# Effect of pressure on the change in volume per atom of FeSi (P2_13)

The aim is to find the pressure at which the change in volume per atom of FeSi (P2_13) reaches -1.9 %, within 0.1 %. This is determined by calculations with PET-OMAD-S in UPET. The setting can take only the values 1.5, 3, 4.5 and 6 GPa, and no others are available for calculation.

The initial run is made at 6 GPa and gives -2.6 %. The value from the first run was too low, and that run already used an extreme setting. So the search can only go one way. 3 GPa comes next and gives -1.4 %. A linear estimate from the last two runs places the target near 4.2 GPa. The closest available setting is 4.5 GPa, which gives -2.0 %. This result lies within the tolerance, and the search ended.